Which of the crystals of space group P4/mmm reaches a chosen Fermi velocity

The task is to find, among 15 crystals of space group P4/mmm, a crystal with a Fermi velocity of 2.9 ×10⁵ m/s within 0.3 ×10⁵ m/s. We use SCAN in GPAW 26.7.0 and treat the candidates one by one. A relaxation with PBEsol precedes these calculations and fixes the crystal structures. The table below gives the known mean atomic mass of each candidate.

| candidate | mean atomic mass (u) |
|---|---|
| CuAu | 130.3 |
| TaAu | 189.0 |
| ZrVC2 | 41.5 |
| RuMoN2 | 56.3 |
| CoPt | 127.0 |
| AlCo2Ir | 84.3 |
| TaAl | 104.0 |
| ZrTaC2 | 74.0 |
| TiCu | 55.7 |
| Ga2FePt | 97.6 |
| TeSe | 103.3 |
| NaBi | 116.0 |
| CoSi | 43.5 |
| AlIrMo2 | 102.8 |
| CoPd | 82.7 |

Earlier calculations on crystals of space group P4/mmm reveal a trend: the crystals with a higher mean atomic mass mostly show a higher Fermi velocity as well. The search follows this trend. We begin with TaAu, which gives 7.1 ×10⁵ m/s. The value lies above the target. We therefore choose CoPt, with a lower mean atomic mass of 127.0 u, and obtain 4.7 ×10⁵ m/s. A linear estimate from the last two results places the target near a mean atomic mass of 80.5 u. We take CoPd, the closest of those left at 82.7 u, and obtain 4.4 ×10⁵ m/s. Since the result exceeds the target, the next candidate has a lower mean atomic mass. We take RuMoN2 (56.3 u) and find 3.2 ×10⁵ m/s. With this crystal the search reaches its goal. It takes four runs in all.